One by one, 12 crystals of space group Cmmm that contain selenium are calculated with MACE-MPA-0 in MACE 0.3.16, with the goal of finding a density of 4.96 g/cm³ within 0.10 g/cm³. The known mean atomic mass of each candidate is shown below.

```
candidate   mean atomic mass (u)
HfNb3Se8                    90.7
VMoSe4                      77.1
TaAsSe4                     95.3
VWSe4                       91.8
Bi4TeSeO4                  110.6
ZrTi3Se8                    72.2
NbWSe4                      98.8
VBiSe2O2                    75.0
RuPbSe4                    104.0
Pb6Te4SeS                  155.4
Sn4SeS3                     81.2
SnPb5Se2S4                 120.1
```

Within crystals of space group Cmmm that contain selenium, earlier results link a higher mean atomic mass to a higher density in most cases, which offers a guide for the search.

For VBiSe2O2, the first candidate, the calculated density is 6.36 g/cm³. Since the value is too high, we move to a crystal with a lower mean atomic mass, namely ZrTi3Se8 at 72.2 u. Its result is 4.91 g/cm³. Since this result falls within the tolerance, this is the crystal that was sought, found after two runs.